SevenNet-0 calculations in SevenNet, done one candidate at a time, are used to find which of 10 silver-doped crystals has a substitution energy within 0.1 eV of 3.6 eV.

For each candidate, the distance to the site's neighbours is available from earlier calculations:

| candidate | crystal structure | defect | mean distance to neighbours (Å) |
|---|---|---|---|
| Sr2AlGa3Au4 | C222 | Ag-doped, cell of 30 atoms | 2.698 |
| BaCd11 | I4_1/amd | Ag-doped, cell of 24 atoms | 3.243 |
| PdTe | NiAs type | Ag-doped, cell of 32 atoms | 2.976 |
| Mg3MoN4 | Pmn2_1 | Ag-doped, cell of 32 atoms | 2.343 |
| PtIrSi2 | P2_1/m | Ag-doped, cell of 32 atoms | 2.780 |
| PbTe | rock salt | Ag-doped, cell of 32 atoms | 3.179 |
| Ca2ZnP2 | I4/mmm | Ag-doped, cell of 25 atoms | 2.790 |
| Li3Al2Pd3 | Pmm2 | Ag-doped, cell of 32 atoms | 2.766 |
| Ta2O5 | C2/c | Ag-doped, cell of 28 atoms | 2.111 |
| In3Pd2 | P-3m1 | Ag-doped, cell of 30 atoms | 2.988 |

We can use a trend from earlier results for silver-doped crystals: those with a larger distance to the site's neighbours mostly show a lower substitution energy.

Starting with Ag-doped PbTe, we obtain 0.9 eV. The value is too low. Ag-doped PdTe, whose distance to the site's neighbours is smaller at 2.976 Å, comes next and gives 0.7 eV. The result for Ag-doped PdTe moved away from the target, against the rule of thumb, so the distance to the site's neighbours is not the only factor. We continue the search. Because the last result is too low, the next choice is Ag-doped Sr2AlGa3Au4, a crystal with a smaller distance to the site's neighbours (2.698 Å). It gives 0.9 eV. This is too low, so we move to a crystal with a smaller distance to the site's neighbours: Ag-doped Mg3MoN4, with 2.343 Å. It gives 3.6 eV. That is within the tolerance, so the search ends with this crystal.